**Determination of the share of In replaced by Al that gives In3AsP2 (Cm) a prescribed lattice parameter a**

The lattice parameter a of In3AsP2 (Cm) depends on the share of In replaced by Al. The setting at which it reaches 15.13 Å, within 0.03 Å, is located here by calculations with PET-MAD-S 1.6+D3(BJ) in UPET. It should be understood that results can be obtained solely at 0, 33.3, 50, 83.3 and 100 %.

The search begins at 83.3 %, where the value obtained is 14.66 Å. Being too low, this value calls for a second run, since the direction of change cannot be inferred from one result. At 50 % the value is 15.04 Å. Although the change moved toward the target, it fell short, so the search proceeds further, to 33.3 %. The result there is 15.19 Å. Between the adjacent settings 33.3 % and 50 % the result passes the target of 15.13 Å, yet neither falls within the tolerance. Interpolating linearly gives about 40 % as the point where the target would be reached. Of the two, 33.3 % comes closest, at 15.19 Å.